Search for the pressure that gives BaCaZr2O6 (P4/mmm) a target band gap

The question is at which pressure the band gap of BaCaZr2O6 (P4/mmm) reaches 3.32 eV, within 0.01 eV. Calculations with PBE in GPAW answer it. Calculations can be performed at 0, 2, 4 and 8 GPa and at no other setting.

The first setting is 2 GPa. It yields 3.26 eV. The value is too low. A single run cannot show the direction. So a second run is made at 4 GPa, giving 3.28 eV. A linear estimate from the last two runs gives about 8.0 GPa. The closest setting available is 8 GPa. The run there gives 3.32 eV. The tolerance is met. The search concludes with three runs in total.